## Tuning the volume per atom of PtSi (Pnma) by adjusting the share of Si replaced by Ge

We want to find the share of Si replaced by Ge at which PtSi (Pnma) has a volume per atom of 15.59 Å³, allowing a tolerance of 0.06 Å³. The calculations use PBEsol in the unnamed plane-wave code. The available settings for this search are 0, 25, 50, 75 and 100 %, so the answer has to be taken from these alone.

A first calculation at 0 % gives a value of 14.89 Å³. Since the value from the first run is too low and that run already used the end of the range, every remaining candidate lies on one side. The next candidate, 25 %, gives 15.22 Å³. Drawing a straight line through the two most recent points gives roughly 53 % for the target. The closest setting we can use is 50 %, and it yields 15.55 Å³. The result is close enough to the target of 15.59 Å³, and the search stops after three runs.